What biaxial strain in the (0001) plane gives ZnGaPS (R3m) the mean nearest-neighbour distance we want?

The question here is which biaxial strain in the (0001) plane brings the mean nearest-neighbour distance of ZnGaPS (R3m) to 2.3575 Å, within 0.0006 Å. We answer it with SevenNet-l3i5 calculations in SevenNet. Results can be obtained for -1.5, -1, -0.5 and 0 % and nothing in between.

A first calculation at 0 % yields 2.3653 Å.
Physics gives a clear hint here, since stretching a crystal usually moves its atoms apart. As the value so far is too high, the next step is −1 %, which yields 2.3573 Å.
This is close enough to the target of 2.3575 Å, and the search stops.